**Setting the mean nearest-neighbour distance of ZrHf2S6 (R-3) by varying the biaxial strain in the (0001) plane**

The task is to find the biaxial strain in the (0001) plane that brings the mean nearest-neighbour distance of ZrHf2S6 (R-3) to 2.5536 Å, within 0.0010 Å. Each run is a calculation with SevenNet-0+D3(BJ) in SevenNet. The choice of setting is limited. A run can be made at -1, 0, +1 and +2 % only.

A first calculation at 0 % yields 2.5386 Å. The current value is too low. We recall that stretching a crystal usually moves its atoms apart. This points to +1 % as the next setting, and the calculation gives 2.5456 Å. On a linear estimate, the target lies at about +2.1 %. The nearest setting we can use is +2 %. There the value is 2.5530 Å. With 2.5530 Å at +2 %, the target is met. The search is finished after three runs.